Locating a target effective hole mass among crystals of four elements

Which of 15 crystals of four elements has an effective hole mass of 2.117 mₑ, within 0.070 mₑ, was determined by calculating the effective hole mass of the candidates one by one with PBE in VASP.

Earlier calculations provide the minimum direct gap for every candidate. These values are given below.

| candidate | minimum direct gap (eV) |
|---|---|
| YScTa2O8 (C2) | 3.893 |
| SnPbBi2O6 (R-3) | 1.790 |
| HfZnTl2S4 (C2/m) | 1.380 |
| ZrHf2TiO8 (I-42m) | 3.452 |
| YSc3InN5 (R3m) | 1.350 |
| Mg3Zn2Pb3S8 (C2/m) | 1.415 |
| Sr2TaBiO6 (Pmm2) | 2.217 |
| ZrIn2PbO6 (R32) | 2.175 |
| LuMgAlC2 (P-4m2) | 1.107 |
| KZrAuS3 (Cmcm) | 0.679 |
| Zr2HfGeO8 (Pmm2) | 1.002 |
| KHf2BiO6 (C2/m) | 3.258 |
| Ba2NaTa3O10 (P4/mmm) | 2.469 |
| NaSc2AgO4 (C2/m) | 2.751 |
| WSiGeS6 (P2) | 0.356 |

For crystals of four elements, earlier results indicate that the effective hole mass is mostly larger when the minimum direct gap is larger. This relation was applied in selecting the candidates.

1. For YSc3InN5, the first candidate, the effective hole mass was calculated as 0.412 mₑ.
2. Since the value fell short of the target, YScTa2O8, with a larger minimum direct gap of 3.893 eV, was calculated next, yielding 2.056 mₑ.

This crystal is therefore the one that was sought, and the search was ended.